Calculations with HSE06@PBE in GPAW were made to find at which strain along [1-100] under uniaxial stress the band gap of Na3Sb (P6_3/mmc) would come to 0.99 eV, with a tolerance of 0.01 eV. The calculations started from structures that had already been relaxed with PBEsol. Calculations could be performed at 0, +1, +2 and +3 %, and at these settings alone.

The value obtained in the first run, at 0 %, was 1.05 eV. The first run used the extreme setting at one end of the available range, and its value was already too high. Only settings on one side of it could therefore bring the value down, and the next run used +1 %, which gave 1.02 eV. A linear estimate from the last two runs placed the target near +2.0 %. The run was made at the nearest available setting, +2 %, and gave 0.99 eV. The result was therefore close enough to the target of 0.99 eV, and no further runs were made.